Among 11 crystals that contain indium, I wanted to find one with a band gap of 0.86 eV, allowing 0.03 eV. Rather than calculating all of them, I computed the band gap with r2SCAN in GPAW 26.7.0 for one candidate after another. Earlier calculations provide the formation energy of every candidate, and I collect them here.

```
candidate,structure,formation energy (eV/atom)
CaAlIn,P-4m2,-0.396
In4SbAs2P,Cm,-0.319
In3Cu2,C2/m,0.111
Al5InP4N2,Pm,-0.689
BaIn2AgIr,I4mm,-0.300
Al2InP2N,I-4m2,-0.588
AlGaIn4Sb6,Pm,-0.245
AlIn2Sb3,C222,-0.256
NaIn2AgSe4,I-4,-0.757
NbInCS,R3m,-0.296
InTlAs2,P-4m2,-0.180
```

In earlier results for crystals that contain indium, the formation energy and the band gap have mostly moved in opposite directions, a higher formation energy going with a smaller band gap. I follow this trend in picking the next candidate. A first calculation, for Al2InP2N, gives 0.69 eV. This is too low, so I turned to a crystal with a lower formation energy: Al5InP4N2, whose formation energy is −0.689 eV/atom. It gives 0.87 eV. The search is over: this is the crystal that meets the target of 0.86 eV.